**Tuning Fe5Co6NiPt2 (P4mm) to a set volume per atom through the strain along [110] under uniaxial stress**

Question: at which strain along [110] under uniaxial stress does the volume per atom of Fe5Co6NiPt2 (P4mm) reach 11.539 Å³, within 0.009 Å³? Calculations with EAM in LAMMPS answer it. Runs are available only at -1.5, 0, +1.5 and +3 %.

Run 1 at 0 % gives 11.480 Å³.

So far the value is too low. The search moves to +3 % because stretching a crystal usually gives it more volume. Result: 11.601 Å³.

By a straight line through the last two results, the target lies near +1.5 %. So the next run is at +1.5 %. It gives 11.538 Å³.

This meets the target of 11.539 Å³. No further runs.